Which of 11 crystals of two elements has a volume per atom of 32.7 Å³, within 0.9 Å³? I calculate the volume per atom with r2SCAN in VASP, one candidate at a time.

For every candidate, the mean atomic mass is known in advance and given below.

```
candidate     structure  mean atomic mass (u)
WAs2             Cmc2_1                111.23
YSb           NiAs type                105.33
Co5Ni4           I4/mmm                 58.83
InSb               Pmna                118.29
La3In        Cu3Au type                132.89
RuRe3              Imm2                164.93
Al5Cd3             P2/m                 59.02
In2Si      antifluorite                 85.91
Ti3Cu4           I4/mmm                 56.83
BaCl2          fluorite                 69.41
Co3Si          P6_3/mmc                 51.22
```

Earlier results for crystals of two elements show that those with a higher mean atomic mass mostly have a larger volume per atom. I use this to choose the next candidate. I start with Ti3Cu4, which gives 13.8 Å³. The result is below the target. Next is La3In, with a higher mean atomic mass of 132.89 u, which gives 32.7 Å³. This crystal meets the target, and I end the search.